# The mean nearest-neighbour distance of ZnSiN2 (R3m) as a function of thickness of a film with (11-20) faces, with a search for a target value

I look for the thickness of a film with (11-20) faces at which the mean nearest-neighbour distance of ZnSiN2 (R3m) comes to 1.7603 Å, within 0.0009 Å, using SevenNet-0 in SevenNet 0.13.0. Only the settings 4.6, 6.2, 7.7 and 9.3 Å can be calculated here.

The run at 4.6 Å comes first and gives 1.7555 Å.
The first run uses the setting at one end of the range and gives a value that is too low. Only settings on one side remain, so 7.7 Å comes next. It gives 1.7730 Å.
The results at 4.6 Å and 7.7 Å bracket the target. At 6.2 Å, between the two, I get 1.7598 Å.
This falls within the tolerance, so I ended the search.